### Identification of a crystal with a given effective electron mass among crystals of space group R3m

The question is which of 10 crystals of space group R3m has an effective electron mass of 0.903 mₑ, within 0.005 mₑ. The effective electron mass is calculated for one candidate at a time with vdW-DF-cx in SIESTA. The following table lists the candidates together with their band gap, taken from earlier calculations.

```
candidate    band gap (eV)
Mg5Zn3Se7S            1.70
Mg2Zn3Te4Se           0.82
AlInAs2               0.49
Mg2Cd3Te4Se           0.71
MgZn4Se2S3            1.75
BaTiO3                2.24
Ca2Zn5O7              1.19
LiAlSe2               0.76
ScInN2                1.30
ZnCdSeS               1.23
```

The selection relies on a trend found earlier for crystals of space group R3m: a larger band gap mostly accompanies a larger effective electron mass. Starting with Ca2Zn5O7, one obtains 0.234 mₑ. Too low a result calls for a larger band gap. The candidate BaTiO3, at 2.24 eV, gives 0.901 mₑ. This is the crystal that was looked for, and the search stops here.